At which thickness of a film with (11-20) faces does the work function of InNiCu (P3m1) reach 4.38 eV, within 0.02 eV? We answer this with calculations using PBE in VASP. Runs can be done at 4.2, 6.3, 8.4 and 10.6 Å, and at no other setting.

Run 1 is at 10.6 Å and gives 4.44 eV.

The result of the first run, made at the edge of the range of settings, was above the target. This leaves settings on one side only. Of these, 6.3 Å is run next, with the result 4.38 eV.

The result meets the target of 4.38 eV within the tolerance. The search stops here.